The aim is a density of 8.317 g/cm³ (tolerance 0.010 g/cm³) for HfSnO4 (Cmmm), to be reached by varying the pressure. Calculations use PBEsol in VASP 6.6.1. Runs can be carried out only at 0, 2.5, 5 and 7.5 GPa, with no intermediate settings.

Starting from 0 GPa, the calculation gives 8.122 g/cm³. The value obtained so far is too low. It is known that pressure raises the density, so the search moves to 5 GPa and obtains 8.311 g/cm³. This lies within the tolerance, and the search ends after two runs.